Which pressure gives CaGa2P2 (P6_3/mmc) the wanted volume per atom

For CaGa2P2 (P6_3/mmc), the pressure that gives a volume per atom of 20.505 Å³, within 0.050 Å³, is sought here with PBE in VASP. Calculations can be carried out only at the following settings: 0, 1, 2 and 3 GPa.

The first run, at 0 GPa, gives 21.437 Å³. So far the result is too high, and pressure lowers the volume per atom. This points to 2 GPa as the next setting, which yields 20.811 Å³.

The last two runs, joined by a straight line, put the target near 3.0 GPa. 3 GPa is the closest available setting and gives 20.531 Å³. Here the result falls within the tolerance, which concludes the search.

In order of execution, the runs discussed so far are summarized below.

```
pressure (GPa)  volume per atom (Å³)
0                             21.437
2                             20.811
3                             20.531
```